This page records a search among 8 single layers for an effective electron mass of 0.17 mₑ, with a tolerance of 0.02 mₑ. Each candidate is calculated in turn with PBE+D3 in CP2K. The table below lists the minimum direct gap for each candidate, taken from earlier calculations.

| candidate | minimum direct gap (eV) |
|---|---|
| SnSe2 | 1.1 |
| Cd2SbPS6 | 1.5 |
| GePH6F | 5.1 |
| SiPH6F | 5.5 |
| ZnSn3O4 | 2.7 |
| BiSbTe2Se | 1.1 |
| PbO | 2.8 |
| GaInTeSe | 0.5 |

Previous results for single layers point to a trend: a larger minimum direct gap mostly comes with a larger effective electron mass. The search follows this trend.

1. A first calculation, for PbO, yields an effective electron mass of 0.37 mₑ.
2. Too high, then, so we look for a smaller minimum direct gap and pick SnSe2 (1.1 eV). The result is 0.33 mₑ.
3. The result is too high. Choosing a smaller minimum direct gap, we take GaInTeSe, whose minimum direct gap is 0.5 eV, and get 0.16 mₑ.

This crystal is the one sought, which ends the search after three runs.